The task is to find the share of Cd replaced by Hg at which the lattice parameter b of Cd8Te6SeS (Pmm2) reaches 9.2427 Å, within 0.0030 Å. Calculations with PBE in Quantum ESPRESSO answer this. Calculations are available only at 0, 37.5, 50, 75 and 100 %.

The first run is at 75 %. It gives 9.2498 Å.

The target is lower than this. To learn which way to go, a second run is made at 37.5 %. It yields 9.2166 Å.

The results at 37.5 % and 75 % bracket the target. A run at 50 % lies between them. It yields 9.2427 Å.

This is within the tolerance. The search ends here.